Biaxial strain in the (001) plane needed for a given density in In4SbP3 (P-43m)

For In4SbP3 (P-43m), the aim is to locate the biaxial strain in the (001) plane at which the density equals 4.947 g/cm³ within 0.009 g/cm³. The runs below were done with r2SCAN in VASP 6.6.1. For this question the available runs cover 0, +1.5, +3 and +4.5 % only.

The opening run is made at 0 % and comes out at 5.008 g/cm³. Given that stretching a crystal usually lowers its density, a result that is too high calls for a move toward +1.5 %. The run there gives 4.942 g/cm³. The result lies within the allowed deviation from the target, so the search ends after two runs. Exactly 4.947 g/cm³ would correspond, by interpolation between the runs, to about +1.39 %.